# Selection by maximum atomic spin moment from crystals that contain copper

This entry searches 14 crystals that contain copper for a maximum atomic spin moment of 3.986 μB within 0.100 μB, calculating one candidate at a time by RPBE in GPAW. The structures used here had been relaxed beforehand with PBEsol, not with the method of the calculations themselves. The density of states near the Fermi level of each candidate is known from earlier calculations and is listed below.

```
candidate    structure  DOS within 0.2 eV of the Fermi level (states/eV per atom)
VCuSeS            Pmm2                                                       0.36
MnCu2SnSe4       I-42m                                                       0.19
CoCu         NiAs type                                                       0.99
CoCu           WC type                                                       0.95
MnCu2SnTe4       I-42m                                                       0.26
CoCuAgBi          P3m1                                                       0.78
CoCu              Pmmn                                                       0.87
CoCu3             Pmmm                                                       0.83
Ti3Ta2Co4Cu       P4mm                                                       0.96
FeCu            P4/mmm                                                       0.97
MnCu2SnS4        I-42m                                                       0.13
CoCu3             Pmm2                                                       0.83
Co5Cu            P-62m                                                       0.73
VCuTeSe           Pmm2                                                       0.40
```

Among crystals that contain copper, a higher density of states near the Fermi level has mostly gone with a smaller maximum atomic spin moment in earlier results. I let this guide which candidate to try.

For CoCu (NiAs type), the first candidate, the result is 1.528 μB. To bring the value up I take MnCu2SnTe4, whose density of states near the Fermi level of 0.26 states/eV per atom is lower. It yields 3.876 μB. On a straight line through the last two results the target lies at a density of states near the Fermi level of about 0.23 states/eV per atom, so I go to MnCu2SnSe4, which comes nearest among the rest at 0.19 states/eV per atom. It yields 3.969 μB. So this is the crystal the search was meant to find.